Task: find which of 15 crystals that contain lutetium has a density of 8.57 g/cm³, within 0.10 g/cm³. Density calculated one candidate at a time with PBE in VASP.

Known mean atomic mass for all candidates:

```
candidate   structure  mean atomic mass (u)
Lu2MgO4        I4/mmm                    63
LuTaO4           Cmmm                    70
LuYAl2O6        I-42m                    41
LuZnAlC2        P-4m2                    58
Lu2Sc2As3P     I4/mmm                    87
LuZr          WC type                   133
LuScB2O6          R-3                    34
LuAl2BiO6      P4/mmm                    53
LuAg2RuO4        C2/m                    69
LuGaIn2O6          R3                    57
LuTaSi2O8       I-4m2                    45
Lu3ZrSe4        Pm-3m                   117
LuBi2ClO4      P4/mmm                    87
LuNbPb2O6      P4/mmm                    78
NaLuTi2O6        Amm2                    39
```

For crystals that contain lutetium, earlier results give a trend: where the mean atomic mass is higher, the density is mostly higher. The choice of candidates follows this. Start with LuTaO4: 8.97 g/cm³. Above target. The next candidate, Lu2MgO4, has a lower mean atomic mass of 63 u and returns 8.95 g/cm³. Too high, so the search moves to a lower mean atomic mass. LuAl2BiO6, with 53 u, gives 8.50 g/cm³. This is the crystal sought. Search closed.